The question is at which biaxial strain in its plane the film height of MnPbI2Cl2 (single layer) comes to 3.619 Å, within 0.010 Å. It was answered by calculations with PBEsol using VASP. No settings other than 0, +1.2, +2.4 and +4.8 % can be used in the calculations.

A first run was made at 0 % and gave 3.852 Å. Since the first run, at the outermost setting, gave too high a value, only one direction was left open. Accordingly, +2.4 % was examined next, and 3.738 Å was obtained. A straight line through the last two runs reaches the target at about +4.9 %. The nearest available setting, +4.8 %, gave 3.623 Å. As this falls within the tolerance, no further settings were examined.